Matching a target mean nearest-neighbour distance within crystals that contain zinc

Our aim is a crystal with a mean nearest-neighbour distance of 2.4282 Å, within 0.0200 Å, among 12 crystals that contain zinc. We calculate candidates one after the other with MS0 in VASP. The table below lists the mean atomic mass of each candidate, which is already known.

```
candidate    structure  mean atomic mass (u)
Mg2Zn2TeS3        P3m1                  50.4
Zn2HgS3            R3m                  71.3
Zn4Se3S          P-43m                  66.3
Zn2Hg2TeS3        P3m1                  94.5
Na2ZnSnSe3S         Cm                  62.4
Zn2Cd2TeS3        P3m1                  72.4
CsZn4Sb2As      P4/mmm                  89.1
CsZn4AsP2       P4/mmm                  66.4
Mg3Zn2O5          R-3m                  28.4
CsZn4Bi2As      P4/mmm                 110.9
Sc3ZnO           Pm-3m                  43.2
MgZn2S3            R3m                  41.9
```

For crystals that contain zinc, earlier results show that the mean nearest-neighbour distance mostly rises with the mean atomic mass, with a higher mean atomic mass giving a larger mean nearest-neighbour distance. This steers the search.

Our first calculation, for Sc3ZnO, yields a mean nearest-neighbour distance of 2.3660 Å.

The last value lies below the target, so the next candidate needs a higher mean atomic mass. We choose Mg2Zn2TeS3 (50.4 u), which gives 2.4373 Å.

The result identifies this crystal as the one sought, which completes the search.